The question is which of 9 films with (100) faces that contain nickel has a maximum atomic spin moment of 2.951 μB. A tolerance of 0.100 μB is allowed. Each candidate is calculated one at a time with PBE in Quantum ESPRESSO 7.5.

Earlier calculations give the mean nearest-neighbour distance of each candidate. The table lists these values.

```
candidate       crystal structure                     film  mean nearest-neighbour distance (Å)
MnFeNiPd(100)                Ama2                    8.6 Å                                2.481
Ni2Au(100)                   C2/m                    6.5 Å                                2.536
MgNiF4(100)                  Cmmm                    9.9 Å                                1.979
AlCoNi3Pt(100)                  –  13 Å, Al at the surface                                2.500
Fe2CoNi(100)                I-4m2                    5.3 Å                                2.453
MnGaNi2(100)               I4/mmm                    7.6 Å                                2.483
Ni3PdPt(100)                    –   8 Å, Pd at the surface                                2.545
NiPt2Mo(100)                    –   9 Å, Ni at the surface                                2.606
FeCoNi(100)                  I4mm                    6.2 Å                                2.405
```

The choice rests on earlier results for films with (100) faces that contain nickel. There, a larger mean nearest-neighbour distance mostly comes with a smaller maximum atomic spin moment.

We start with Ni2Au(100). The result is 0.768 μB. This is too low. So a crystal with a smaller mean nearest-neighbour distance comes next. That is FeCoNi(100), with a mean nearest-neighbour distance of 2.405 Å. It gives 2.889 μB. This crystal meets the target of 2.951 μB. The search stops here.